# A target defect formation energy among point defects in crystals that contain scandium

Among 11 point defects in crystals that contain scandium, we look for one with a defect formation energy of -3.592 eV, to within 0.200 eV. Each candidate is calculated in turn, with PBEsol in Quantum ESPRESSO.

From earlier calculations we already know the outward shift of the neighbours of each candidate:

| candidate | crystal structure | defect | mean outward shift of neighbours (Å) |
|---|---|---|---|
| Y2Sc2InN5 | R3m | Sc-on-Y antisite (site 1 of 2), cell of 30 atoms | -0.1 |
| Sc3GaIn4N8 | P3m1 | N vacancy (site 7 of 8), cell of 47 atoms | 0.1 |
| ScAl2N3 | Cm | N vacancy (site 1 of 6), cell of 35 atoms | -0.1 |
| Sc3InN4 | R-3m | N vacancy (next to 6 Sc), cell of 31 atoms | 0.1 |
| ScN | zinc blende | Sc vacancy, cell of 31 atoms | 0.4 |
| ScIr2 | cubic Laves | Ir-on-Sc antisite, cell of 24 atoms | -0.1 |
| Sc2CdO4 | spinel | Sc-on-Cd antisite, cell of 28 atoms | -0.2 |
| CsScBr2Cl | Cmmm | Cs vacancy, +2.25% biaxial strain in the (110) plane, cell of 29 atoms | 0.0 |
| YSc2N3 | P2/m | N vacancy (site 3 of 4), cell of 23 atoms | 0.1 |
| Y3ScIn2N6 | Pmmm | In vacancy, cell of 23 atoms | 0.2 |
| YScN2 | Cm | Y-on-Sc antisite (site 1 of 3), cell of 36 atoms | 0.1 |

We can use a trend from earlier results. For point defects in crystals that contain scandium, the defect formation energy is mostly higher where the outward shift of the neighbours is larger. Our first calculation, for the Sc vacancy in ScN, gives 6.495 eV. Too high, so we move to a smaller outward shift of the neighbours and try the Sc-on-Cd antisite in Sc2CdO4 (-0.2 Å), which gives -3.654 eV. This crystal meets the target, and we stop after two runs.